A search was made for the thickness of a film with (11-20) faces that brought the minimum direct gap of CdTe (wurtzite) to 3.17 eV, within 0.03 eV, using calculations with PBE0@PBE in GPAW 26.7.0. The atomic positions and cell shapes were taken from an earlier relaxation with r2SCAN. No settings other than 6.9, 9.2, 11.5 and 13.8 Å could be used for the runs.

At 9.2 Å, the initial calculation yielded 2.97 eV.

Being too low, the result called for a second run, since one run alone did not indicate the direction. At 11.5 Å, the value was 2.81 eV.

The change had been in the wrong direction, so a run at 6.9 Å, on the other side, followed and gave 3.18 eV.

This met the target of 3.17 eV within the tolerance, and no further runs were made.